## Which of the crystals that contain gallium reaches the wanted band gap

Which of 11 crystals that contain gallium has a band gap of 2.53 eV, within 0.10 eV? The candidates were calculated one at a time with PBEsol in the unnamed code to answer this. Known from earlier work, the mean nearest-neighbour distance of each candidate appears in the table below.

<table>
<tr><th>candidate</th><th>structure</th><th>mean nearest-neighbour distance (Å)</th></tr>
<tr><td>Ga2InAs3</td><td>P6_3mc</td><td>2.48</td></tr>
<tr><td>GaIn3Sb2P2</td><td>R3m</td><td>2.57</td></tr>
<tr><td>LaGaO3</td><td>C2/m</td><td>2.01</td></tr>
<tr><td>Ga5As4P</td><td>Cm</td><td>2.41</td></tr>
<tr><td>Ga4In4BiSb3As4</td><td>R3m</td><td>2.55</td></tr>
<tr><td>AlGaCu2Te4</td><td>I-4</td><td>2.57</td></tr>
<tr><td>ScAlGa2O6</td><td>R3</td><td>1.92</td></tr>
<tr><td>AlGa2In3Sb4P2</td><td>C2</td><td>2.57</td></tr>
<tr><td>Al4GaP5</td><td>R3m</td><td>2.37</td></tr>
<tr><td>Ga4SbAs2P</td><td>Pmm2</td><td>2.43</td></tr>
<tr><td>GaAgO2</td><td>P3m1</td><td>2.03</td></tr>
</table>

Among crystals that contain gallium, a larger mean nearest-neighbour distance has mostly gone along with a smaller band gap in earlier results, which served as a guide in this search.

Starting with GaAgO2, the calculation yields 0.50 eV.

Being too low, the result leads to ScAlGa2O6, a candidate with a smaller mean nearest-neighbour distance of 1.92 Å. Its calculation gives 3.96 eV.

Drawing a straight line through the last two points gives a mean nearest-neighbour distance of roughly 1.97 Å for the target, and the nearest remaining candidate, LaGaO3 (2.01 Å), yields 2.48 eV.

This is the crystal that was sought, and the search ends here.